### Crystals that contain barium screened for effective electron mass

The task is to find, among 10 crystals that contain barium, one with an effective electron mass of 0.689 mₑ, within 0.030 mₑ. Candidates are calculated one by one with SCAN in VASP 6.6.1. The crystal structures were relaxed beforehand with PBEsol. For each candidate, the band gap is known from earlier calculations. The table shows these values.

```
candidate   structure  band gap (eV)
Ba2SrSn3O9     P4/mmm           1.62
BaSn3Pb2O9     P4/mmm           1.93
BaBr2            Pnma           4.74
Ba2SrTi3O9         Pm           2.41
BaCa2Sn3O9     P4/mmm           2.04
BaSrTiPbO6         Cm           1.97
BaSrC4S4N4         C2           4.14
BaI2             Pnma           3.68
BaCl2            Pnma           5.55
Ba2Nb2O7       Cmc2_1           3.05
```

Among crystals that contain barium, those with a larger band gap mostly have a larger effective electron mass. We use this trend to choose the next candidate.

1. The first candidate is Ba2SrSn3O9. Its effective electron mass comes out at 0.201 mₑ.
2. The result is below the target, so we pick a crystal with a larger band gap. This is Ba2Nb2O7, with 3.05 eV. It yields 0.958 mₑ.
3. By a linear estimate, the target corresponds to a band gap of about 2.54 eV. Among those left, Ba2SrTi3O9 (2.41 eV) is closest. The calculation gives 0.707 mₑ.

The result matches the target within the tolerance. The search ends with this crystal after three runs.